We want to find, among 11 carbon vacancies, one whose defect formation energy is 0.89 eV to within 0.20 eV. Each candidate is calculated in turn with PET-OMAD-S in UPET 0.3.1.

Earlier calculations already give the maximum shift of a host atom of each candidate, as listed in the table below.

| candidate | crystal structure | defect | max. shift of a host atom (Å) |
|---|---|---|---|
| GePb4C3 | P-4m2 | C vacancy (site 1 of 2), cell of 31 atoms | 0.549 |
| TaNbC2 | Pmma | C vacancy (next to 4 Nb and 2 Ta), cell of 31 atoms | 0.094 |
| HfTi5C3N3 | Pm | C vacancy (site 2 of 3), cell of 23 atoms | 0.097 |
| Si3GeSnC3 | P3m1 | C vacancy (site 2 of 3), cell of 31 atoms | 1.274 |
| Re2C | P6_3/mmc | C vacancy, cell of 23 atoms | 0.025 |
| Ta4NbC5 | R-3m | C vacancy (site 3 of 3), cell of 39 atoms | 0.056 |
| TiBeTeC | R3m | C vacancy, cell of 27 atoms | 1.569 |
| Ta2VC3 | I4/mmm | C vacancy (next to 2 Ta and 4 V), cell of 29 atoms | 0.177 |
| Ti3NbCN3 | R3m | C vacancy, cell of 31 atoms | 0.078 |
| TaNb2WC2 | P3m1 | C vacancy (next to 3 Nb and 3 Ta), cell of 23 atoms | 0.039 |
| Si3C | P-4m2 | C vacancy, cell of 31 atoms | 0.293 |

To pick candidates, we rely on what earlier results for carbon vacancies show: those with a larger maximum shift of a host atom mostly have a lower defect formation energy.

1. For the C vacancy in TaNbC2, the first candidate, the calculation yields 0.50 eV.
2. Below target. A candidate with a smaller maximum shift of a host atom is taken: the C vacancy in Re2C, maximum shift of a host atom = 0.025 Å, giving 1.66 eV.
3. Because the result is too high, we choose the C vacancy in Ti3NbCN3 next, whose maximum shift of a host atom of 0.078 Å is larger. Its value is 0.79 eV.

This crystal therefore fulfils the search, which ends after three runs.